The target is a volume per atom of 12.577 Å³ for FeSi2 (P4/mmm), with a tolerance of 0.010 Å³. The setting varied is strain along [100] under uniaxial stress. Each run is a PBE calculation in VASP 6.6.1. No setting other than -1.5, -0.75, 0, +0.75 and +1.5 % is open for a run.

First run: 12.515 Å³ at 0 %. A value that is too low calls for a change of setting. It is known that stretching a crystal usually gives it more volume. This points to +1.5 %. With +1.5 %, the value is 12.634 Å³. The last two points, joined by a straight line, meet the target at about +0.78 %. The closest setting on offer is +0.75 %. There the value is 12.575 Å³. This is within the tolerance of the target. The search ends.